The aim of this search is an elastic constant C12 of 51.18 GPa within 5.00 GPa among 15 crystals that contain oxygen. The elastic constant C12 of each candidate was calculated individually with PET-MAD-S 1.6 in UPET.

The volume per atom of each candidate is known from earlier calculations and is listed below.

```
candidate         volume per atom (Å³)
Zn3O4 (Fd-3m)                     10.5
Zn4TeO7 (F-43m)                   13.1
WPbO4 (I4_1/amd)                  17.3
HfCd2GeO6 (R3)                    12.2
HfGe2SnO8 (I-4)                   10.3
Ti2N2O (I4/mmm)                   14.2
CdMoSiO6 (P312)                   11.2
TiO2 (rutile)                     10.4
ZnO (P4_2/mnm)                    12.3
Cu2WSnO6 (R-3)                    10.9
CrWO6 (P4/mmm)                    12.7
LaO (rock salt)                   17.1
IrWO6 (P4/mmm)                    13.4
Ba3TiMoO8 (R3m)                   16.9
HfCu2WO6 (R-3)                    11.1
```

To choose among the candidates, I relied on earlier results for crystals that contain oxygen: in these, the elastic constant C12 is mostly lower where the volume per atom is larger.

The first candidate is ZnO, whose elastic constant C12 comes out as 107.40 GPa. The value is above the target. Moving to a larger volume per atom, I calculated Ti2N2O, whose volume per atom is 14.2 Å³, and found 166.42 GPa. The result for Ti2N2O moved away from the target, contrary to the rule of thumb, so the volume per atom is clearly not the only factor. I continued the search from here. Since the result exceeds the target, the next candidate has a larger volume per atom. I took WPbO4 (17.3 Å³) and obtained 35.54 GPa. Linearly, the last two results suggest a volume per atom of roughly 16.9 Å³. The nearest remaining candidate, Ba3TiMoO8 (16.9 Å³), gives 69.35 GPa. To bring the result down, I turned to LaO, which has a larger volume per atom of 17.1 Å³. Its result is 53.19 GPa. That is within the tolerance of the target, and I stopped the search at this crystal.